## Target mean nearest-neighbour distance of TiNiSi (P4/nmm): determination of the thickness of a film with (100) faces

Calculations with PBE in VASP 6.6.1 determine the thickness of a film with (100) faces at which the mean nearest-neighbour distance of TiNiSi (P4/nmm) comes to 2.4021 Å, within 0.0010 Å. Settings other than 3.6, 5.4, 7.2 and 9 Å are not available.

A first run at 3.6 Å yields 2.3786 Å. With the first run at an extreme setting giving too low a value, the search can continue on one side only. It continues with 5.4 Å, which gives 2.3907 Å. The last step went the right way but not far enough, so the next run is at 7.2 Å, further on. It gives 2.4016 Å. The result is within the tolerance, so the search stops here, after three runs.